### Tuning the mean nearest-neighbour distance of Cu2AuSn (Pmmn) through the shear strain between [001] and [010]

To find the shear strain between [001] and [010] at which Cu2AuSn (Pmmn) attains a mean nearest-neighbour distance of 2.6901 Å, within 0.0004 Å, we performed a series of r2SCAN calculations with VASP. Since runs are possible only at 0, +1.12, +2.25 and +3.38 %, the answer is restricted to these values.

The search started from 0 %, which gives a value of 2.6989 Å. With the first run at the edge of the range giving too high a value, the search could continue in one direction only, and the run at +2.25 % then gave 2.6922 Å. Drawing a straight line through the last two points suggests that the target is reached at roughly +3.0 %. At the nearest available setting, +3.38 %, the calculation yields 2.6901 Å. This is close enough to the target of 2.6901 Å to fall within the tolerance, which ended the search.